## Locating a crystal with a specified surface energy among films with (10-10) faces

Calculations with SevenNet-l3i5 in SevenNet were made, one candidate at a time, to find which of 11 films with (10-10) faces reached a surface energy of 1.429 J/m², within 0.080 J/m².

Earlier calculations had provided the mean nearest-neighbour distance for every candidate. These values are given in the following table.

```
candidate	crystal structure	film	mean nearest-neighbour distance (Å)
MgZnSe2(10-10)	P6_3mc	7.1 Å	2.44
TiWN2(10-10)	P-3m1	7.4 Å	2.09
GaInO3(10-10)	P6_3/mmc	11.5 Å	1.99
Ag2Pd7(10-10)	P-31m	8.3 Å	2.71
Pt2Ge(10-10)	P-62m	11.9 Å	2.52
Ni(10-10)	hcp	6.5 Å	2.44
InAuO2(10-10)	R-3m	3.8 Å	2.04
CsTlI2(10-10)	P-3m1	13.5 Å	3.55
CsIBr2(10-10)	R-3m	14.8 Å	2.99
MgZnO2(10-10)	R-3m	5.2 Å	1.95
TiVC2(10-10)	R-3m	3.5 Å	2.03
```

For films with (10-10) faces, a larger mean nearest-neighbour distance had mostly coincided with a lower surface energy in earlier results, so candidates were selected with this in mind. The search began with CsTlI2(10-10), which gave 0.066 J/m². As the result lay below the target, Ag2Pd7(10-10) was taken next for its smaller mean nearest-neighbour distance of 2.71 Å, and it gave 1.301 J/m². The last two results, joined by a straight line, pointed to a mean nearest-neighbour distance of about 2.62 Å. The nearest remaining candidate, Pt2Ge(10-10) with 2.52 Å, gave 0.983 J/m². For Pt2Ge(10-10) the result went the wrong way, which showed that the mean nearest-neighbour distance alone did not determine the outcome. The search was nevertheless continued. Since the result was too low, the next candidate was chosen with a smaller mean nearest-neighbour distance. This was MgZnSe2(10-10) (2.44 Å), which gave 0.441 J/m². The result for MgZnSe2(10-10) moved away from the target, against the rule of thumb, which showed that the mean nearest-neighbour distance was not all that mattered. The search was continued. To bring the value up, the search moved to a smaller mean nearest-neighbour distance: MgZnO2(10-10), with 1.95 Å, gave 1.441 J/m². With this result the crystal being looked for had been found, after five runs.